Finding the biaxial strain in the (0001) plane that gives Zr2Rh3Mo (R-3m) a chosen in-plane stress

For Zr2Rh3Mo (R-3m), we look for the biaxial strain in the (0001) plane that brings the in-plane stress to 8.416 GPa, allowing a tolerance of 1.000 GPa. Each run is a PBE calculation in Quantum ESPRESSO 7.5. We are restricted here to a fixed set of settings, namely -3, -1.5, +1.5 and +3 %.

The first run, at -1.5 %, gives -5.233 GPa. The result is too low. Physics helps with the next choice here: more stretching needs more tensile stress. Following this, we move to +1.5 %, which gives 4.667 GPa. By a linear estimate through the last two runs, the target lies near +2.6 %. The run at +3 %, the nearest available setting, gives 8.785 GPa. This value is close enough to the target, so the search is finished.